The task is to find, among 9 single layers that contain selenium, a crystal with an electron affinity of 5.497 eV, give or take 0.070 eV. Calculations with r2SCAN+D3(BJ), carried out in GPAW, are made for one candidate after another. The mean nearest-neighbour distance of every candidate is already known from earlier calculations, as the following table shows.

| candidate | mean nearest-neighbour distance (Å) |
|---|---|
| GeSn3Se8 | 2.643 |
| Hf3SeS5 | 2.556 |
| Ga2SeS | 2.399 |
| WSe2 | 2.530 |
| Bi2Se3 | 2.894 |
| In2Se3 | 2.700 |
| Al2SeS | 2.379 |
| In2SeS | 2.580 |
| SnSe2 | 2.709 |

The choice of candidates is guided by what earlier results show for single layers that contain selenium, namely that those with a larger mean nearest-neighbour distance mostly have a larger electron affinity.

Taking In2Se3 first, we obtain 5.737 eV. That result is too high, so a crystal with a smaller mean nearest-neighbour distance comes next: In2SeS, whose mean nearest-neighbour distance is 2.580 Å. It gives 4.260 eV. That result is too low, so a crystal with a larger mean nearest-neighbour distance comes next: GeSn3Se8, whose mean nearest-neighbour distance is 2.643 Å. It gives 5.454 eV. This is within the tolerance around the target of 5.497 eV, so the crystal sought has been found.